Let us ask at what biaxial strain in the (001) plane the band gap of Al3Ga5N8 (Cm) equals 2.60 eV, allowing a tolerance of 0.02 eV. The answer comes from calculations with PBE, made in VASP. Calculations are available only at the following settings: -2.4, -1.2, 0, +1.2 and +2.4 %.

A first calculation at 0 % yields 2.55 eV.

Since the value is too low and a single run gives no direction, a further run follows at -1.2 %. It gives 2.61 eV.

With this result inside the tolerance, the search is complete. It took two runs.

Exactly 2.60 eV would lie, by interpolation between the runs, at about -1.00 %.